Goal for SrAu2SnO4 (P-3m1): find the biaxial strain in the (10-10) plane that gives a mean nearest-neighbour distance of 2.048 Å, to within 0.001 Å. Runs are done in VASP at the LDA level. We can set up runs at 0, +1.2, +2.4 and +3.6 % and at no other setting.

Starting at +3.6 %, the calculation gives 2.055 Å. So far the value is too high. Known from physics: stretching a crystal usually moves its atoms apart. Next run uses +1.2 % and gives 2.044 Å. Straight-line estimate: +2.1 %. The run at +2.4 %, nearest to it, yields 2.049 Å. Target reached, and the search ends after three runs.